## Finding the strain along [001] under uniaxial stress that gives ZrNbSi2O8 (I-4m2) a target volume per atom

Target: a volume per atom of 10.82 Å³ for ZrNbSi2O8 (I-4m2), within 0.01 Å³. The strain along [001] under uniaxial stress is varied. Runs use PBEsol in Quantum ESPRESSO. Runs are available only at 0, +1.2, +2.4 and +3.6 %.

The search starts at +1.2 %. The result is 10.77 Å³. The value is too low, and stretching a crystal usually gives it more volume. So +3.6 % comes next. It gives 10.86 Å³.

A linear estimate from the last two runs puts the target at about +2.5 %. The next run is at +2.4 %, the nearest setting. Result: 10.82 Å³. This meets the target of 10.82 Å³. No further runs.